### Crystals that contain aluminium: selection by formation energy

Search among 13 crystals that contain aluminium for a formation energy of -0.638 eV/atom (tolerance 0.030 eV/atom). Each candidate run separately, r2SCAN in VASP.

Known values of mean nearest-neighbour distance from previous calculations, per candidate:

| candidate | structure | mean nearest-neighbour distance (Å) |
|---|---|---|
| GaAlP2 | P3m1 | 2.36 |
| Al3Ga2InP6 | Pm | 2.37 |
| LaAl8Cu4 | I4/mmm | 2.63 |
| AlB3PN3 | Cm | 1.57 |
| Al4GaIr5 | P4/mmm | 2.60 |
| Al3Mo3SiGe2 | C2 | 2.59 |
| Al3GaIn2SbAs5 | Cm | 2.50 |
| NbAlCoPt | Pmmm | 2.64 |
| AlGa2InP3N | Cm | 2.17 |
| AlInAu6 | P4/mmm | 2.87 |
| Al3In5Sb5P3 | Pm | 2.58 |
| LaY2AlO6 | Cmc2_1 | 2.00 |
| AlCu2Ag | Pm | 2.58 |

Guide for the search: in earlier results for crystals that contain aluminium, formation energy mostly rises with mean nearest-neighbour distance, a larger mean nearest-neighbour distance going with a higher formation energy.

1. First candidate: NbAlCoPt. Formation energy: -0.401 eV/atom.
2. Above target, so smaller mean nearest-neighbour distance next: Al3In5Sb5P3, mean nearest-neighbour distance 2.58 Å, gives -0.275 eV/atom.
3. Al3In5Sb5P3 moved the result away from the target, against the rule of thumb. Mean nearest-neighbour distance does not decide alone. Search continues. Since the value is too high, we try Al3Ga2InP6, which has a smaller mean nearest-neighbour distance (2.37 Å). It gives -0.594 eV/atom.
4. Linear estimate puts the mean nearest-neighbour distance at about 2.34 Å, so GaAlP2 (2.36 Å) is next. It gives -0.624 eV/atom.

This is the crystal sought. Search closed.